### Share of La replaced by Y as a control on the volume per atom of LaCd (CsCl type)

For LaCd (CsCl type), we search for the share of La replaced by Y that yields a volume per atom of 27.736 Å³ within 0.200 Å³, running r2SCAN calculations in VASP 6.6.1. Runs are available at 0, 33.3, 66.7 and 100 % and at no other settings.

We begin at 33.3 % and obtain 29.070 Å³. The first value is too high, but the way down is not yet clear. A run at 100 % gives 26.069 Å³. The linear estimate from the last two runs points to about 63 %. We run the nearest available setting, 66.7 %, and obtain 27.641 Å³. This is within the tolerance of the target value, so the search ends.